## Share of Sn replaced by Si as a control on the band gap of Li2SnF6 (P321)

Calculations with G0W0@HSE06 in VASP are used to determine the share of Sn replaced by Si at which Li2SnF6 (P321) has a band gap of 11.886 eV, to within 0.200 eV. Before these calculations, the crystal structures had been relaxed with HSE06. No settings other than 0, 33.3, 66.7 and 100 % were considered in the runs.

The search opens with a run at 33.3 %, which gives 11.272 eV. The value is too low, but with only one point the direction is unclear. A run at 0 % gives 10.777 eV.

A straight line through the last two runs reaches the target at about 75 %. The nearest available setting is 66.7 %, which gives 11.929 eV. With 11.929 eV at 66.7 %, the target is met, and the search is complete after three runs.